For Cd3As2 (P4_2/nmc), the aim is a mean nearest-neighbour distance of 2.6378 Å, within 0.0004 Å. The question is what biaxial strain in the (001) plane gets there, and PBEsol calculations in VASP answer it. Here the choice is restricted: a run can be set up at -0.5, 0, +0.5 and +1 %, but nowhere else.

The search opens at 0 %, with a result of 2.6352 Å. The result so far is too low, and physics points the way: stretching a crystal usually moves its atoms apart. Moving accordingly to +1 % gives 2.6408 Å. Going by a straight line through the last two runs, the target should be near +0.46 %. The nearest setting, +0.5 %, produces 2.6380 Å. With that, the target of 2.6378 Å is met within the tolerance after three runs.

All the runs mentioned so far appear in the table below, listed in the order in which they were made.

```
strain (%)	mean nearest-neighbour distance (Å)
0	2.6352
1	2.6408
0.5	2.6380
```